**Share of As replaced by P required for a given band gap of GaAlAs2 (Cm)**

This entry determines the share of As replaced by P at which the band gap of GaAlAs2 (Cm) reaches 1.46 eV, within 0.02 eV, using PBE+D3(BJ) calculations in GPAW 26.7.0. The geometries used here come from an earlier relaxation with PBEsol. Runs exist for 0, 16.7, 66.7, 83.3 and 100 % only.

The search begins at 16.7 %, with a result of 1.33 eV. This is too low. A single run does not show which way to go, so a second run is made at 66.7 %. It gives 1.41 eV. The last two runs, joined by a straight line, point to roughly 98 %. 100 % is the closest setting available and yields 1.61 eV. Since the results at 66.7 % and 100 % lie on either side of the target, 83.3 % is tried next, giving 1.47 eV. The search is complete after four runs, since the result lies within the tolerance. Interpolation between the runs places an exact 1.46 eV at roughly 80.5 %.